Finding the share of Mo replaced by Fe that gives Mo (bcc) a target lattice parameter a

The task is to find the share of Mo replaced by Fe that gives Mo (bcc) a lattice parameter a of 2.9166 Å, to within 0.0200 Å. The runs use PBE in Quantum ESPRESSO 7.5. Calculations are available only at the following settings: 0, 25, 50, 75 and 100 %.

The search begins at 50 %, with a result of 3.0128 Å. Since the result is too high and one run cannot tell the direction, a second run follows at 25 %. It gives 3.0956 Å. From the last two runs, a linear estimate gives about 79 %. The closest available setting, 75 %, yields 2.9260 Å. Here the result meets the tolerance, and the search ends.